At what shear strain between [0001] and [1-100] does the mean nearest-neighbour distance of SiC (P6_3mc) come to 1.8739 Å, within 0.0005 Å? Calculations with HSE06 in the unnamed code provide the answer. Only a fixed set of settings could be run, namely 0, +1.5, +3 and +4.5 %.

A first run at 0 % resulted in 1.8812 Å. Since the first result, taken at the outermost setting, was too high, only one direction was left to explore. The next run used +3 % and returned 1.8739 Å. This falls within the tolerance, and the search was complete.